### The biaxial strain in the (001) plane at which Ga3AlN4 (Pm) reaches the minimum direct gap I was after

For Ga3AlN4 (Pm), I searched for the biaxial strain in the (001) plane that sets its minimum direct gap to 4.02 eV, within 0.01 eV, using GLLB-SC in GPAW 26.7.0. I used crystal structures that had already been relaxed with PBEsol. I could only run the calculations at -3, -2, -1 and 0 %, so the answer has to come from those settings.

At 0 %, the result is 3.92 eV. Because I had started at an extreme setting and fallen short, there was only one direction left to go. I moved to -2 % and obtained 4.10 eV. A straight line through the last two runs reaches the target at about -1.1 %. The nearest setting available is -1 %, and it gives 4.02 eV. That is close enough to the target of 4.02 eV, so the search ends after three runs.